Which of the crystals of space group P6/mmm that contain nickel has the wanted density

The search covers 10 crystals of space group P6/mmm that contain nickel for a density of 3.753 g/cm³, within 0.100 g/cm³. Each candidate is run separately with PET-OMat-S in UPET 0.3.1.

The table gives the known mean atomic mass for every candidate.

| candidate | mean atomic mass (u) |
|---|---|
| Na2Ni3Pd3Ge4 | 69.32 |
| CaZrNi10 | 59.85 |
| SrZrNi10 | 63.81 |
| LaNi5 | 72.06 |
| AlNi | 42.84 |
| BaZrNi10 | 67.96 |
| YNi4B | 55.75 |
| InNi | 86.76 |
| LaNi2Si3 | 56.76 |
| BaAl9Ni2 | 41.46 |

Among crystals of space group P6/mmm that contain nickel, those whose mean atomic mass is higher have mostly shown a higher density in earlier results. The search uses this as a guide.

First candidate: LaNi2Si3, with a density of 6.222 g/cm³. The result is too high. Next comes BaAl9Ni2, whose mean atomic mass is lower (41.46 u). It gives 3.796 g/cm³. That matches the target of 3.753 g/cm³, so this is the crystal sought, found after two runs.